What strain along [0001] under uniaxial stress gives SrAl2Si2 (P-3m1) a volume per atom of 23.16 Å³, within 0.02 Å³? PBE calculations in GPAW provide the answer. Calculations are available only at -1, 0, +1 and +2 %.

The search starts at +1 %, which gives 23.00 Å³. +2 % comes next and gives 23.16 Å³. It was chosen because the value so far is too low and stretching a crystal usually gives it more volume. That lies close enough to the target of 23.16 Å³, and the search stops here.